Locating the pressure that yields a desired density for Cu3AsSe3S (R3m)

This section locates the pressure at which the calculated density of Cu3AsSe3S (R3m) equals 5.394 g/cm³, within 0.010 g/cm³. All runs use PET-MAD-S 1.6 in UPET 0.3.1. Only the settings 0, 1, 2 and 4 GPa are admissible for the calculations.

Starting from 1 GPa, the calculation gives 5.463 g/cm³.

0 GPa is chosen next because the value is too high and pressure raises the density. This run gives 5.388 g/cm³.

The result is close enough to the target of 5.394 g/cm³, so no further runs are needed.